Screening crystals that contain yttrium for a chosen value of the linear thermal expansion coefficient at 300 K

Calculations with PBEsol in VASP are used, one candidate at a time, to find which of 13 crystals that contain yttrium has a linear thermal expansion coefficient at 300 K of 9.2 ×10⁻⁶/K to within 0.4 ×10⁻⁶/K. The table below lists the Debye temperature of each candidate, taken from earlier calculations.

```
candidate    structure  elastic Debye temperature (K)
K3LaY2Te6         C2/m                         192.37
YN           rock salt                         628.95
YZn5            P6/mmm                         374.71
YTaO4             P2/c                         451.84
YScPt2Sb2        P-4m2                         286.61
YCu5            P6/mmm                         348.70
YSc3Ag4          Im-3m                         268.50
YCo3B2          P6/mmm                         630.73
YTaS4             P2/c                         288.29
YAl2       cubic Laves                         485.08
RbYTe2            R-3m                         189.37
YSi               Cmcm                         457.97
CsYTe2            R-3m                         178.70
```

Earlier results for crystals that contain yttrium show that those with a higher Debye temperature mostly have a smaller linear thermal expansion coefficient at 300 K. This guides the choice among the candidates.

The first candidate is YSc3Ag4, with a linear thermal expansion coefficient at 300 K of 14.3 ×10⁻⁶/K. The result is too high, so the next candidate should have a higher Debye temperature: YSi, at 457.97 K, which gives 8.8 ×10⁻⁶/K. The tolerance is satisfied, which identifies this crystal as the one the search was looking for.